Solution: the pressure needed for a given minimum direct gap of FeAsCl (Pmn2_1)

At which pressure does the minimum direct gap of FeAsCl (Pmn2_1) reach 0.572 eV, within 0.008 eV? Calculations with G0W0@PBE in VASP answer this. The structures used here come from an earlier relaxation with PBEsol. The available settings are 0, 2.5, 5 and 7.5 GPa, and no other values can be run.

At 0 GPa, the first calculation gives 0.523 eV. Next comes 2.5 GPa, which gives 0.577 eV. It is chosen because the first run, made at the extreme setting, gave a value that was too low, so only settings on the opposite side are left to try. That result is close enough to 0.572 eV, and the search stops after two runs. The exact value of 0.572 eV would lie at about 2.27 GPa, by interpolation between the runs.